Selecting from crystals that contain silicon by mean nearest-neighbour distance

This workflow searches 13 crystals that contain silicon for one whose mean nearest-neighbour distance equals 1.914 Å to within 0.010 Å, calculating candidates one after another with SevenNet-l3i5+D3(BJ) in SevenNet 0.13.0.

The following table lists the known mean atomic mass of each candidate.

| candidate | structure | mean atomic mass (u) |
|---|---|---|
| Zr2SiGeO8 | Pm | 34.26 |
| Hf2SiSnO8 | Pc | 52.65 |
| Si2GeSn3N8 | Cm | 42.64 |
| ZrSi3O8 | P3m1 | 25.29 |
| CdSiO3 | C2/m | 37.70 |
| SiGeO4 | F222 | 27.45 |
| Si3SnO8 | Cmmm | 27.58 |
| ZrHf2SiO8 | I-4m2 | 50.36 |
| ScAlSi2O7 | C2 | 21.83 |
| Si3Ge2SnN8 | Pm | 32.88 |
| SiC | R3m | 20.05 |
| Si2GeSnO8 | Imm2 | 31.29 |
| Mg2SiGeO6 | Cc | 24.53 |

Earlier results for crystals that contain silicon indicate that a higher mean atomic mass mostly goes with a larger mean nearest-neighbour distance, and the workflow uses this to choose among the candidates.

The first calculation, for Mg2SiGeO6, yields 1.749 Å. Since the result lies below the target, a crystal with a higher mean atomic mass is taken next: Si2GeSn3N8, at 42.64 u, which gives 1.922 Å. This crystal satisfies the target within the tolerance, which ends the search after two runs.